Question for this entry: at which biaxial strain in the (0001) plane does the strain normal to the plane of ScGaIn2O6 (R3) come to −1.82 % (within 0.20 %)? I answer it with MACE-MPA-0 runs in MACE 0.3.16. For this, I am restricted to runs at -2, -1, +1 and +2 %.

I started at −2 % and got 1.83 %.

Result is too high. From physics, a crystal that is stretched in a plane usually gets thinner across it. Next I ran +1 %, and it gave −0.85 %.

The linear estimate from the last two runs is about +2.1 %. I used +2 %, the closest setting, and got −1.68 %.

+2 % gives −1.68 % and meets the target of −1.82 %. Total: three runs.